The question is which share of S replaced by Se gives MgS (rock salt) a band gap of 2.38 eV, within a tolerance of 0.10 eV. Each step is a calculation with PBEsol, carried out in VASP. Runs are available at 0, 50, 75 and 100 % and at no other settings.

At 100 %, the opening run comes out at 1.77 eV. Since the opening run was already at an extreme setting and fell short, the search could only move in one direction from there. It turned next to 75 %, which yields 1.89 eV.

Since the last step was on course but too small, the next run is placed further along, at 0 %, and yields 2.73 eV. A straight line through the last two runs reaches the target at about 31 %. The nearest available setting is 50 %, which gives 2.12 eV. No available setting delivers the target of 2.38 eV within the tolerance. It lies between the results of the neighbouring settings 0 % and 50 %, of which 50 % is closer at 2.12 eV. Drawing a straight line between those two results suggests the target would be met at around 29 %.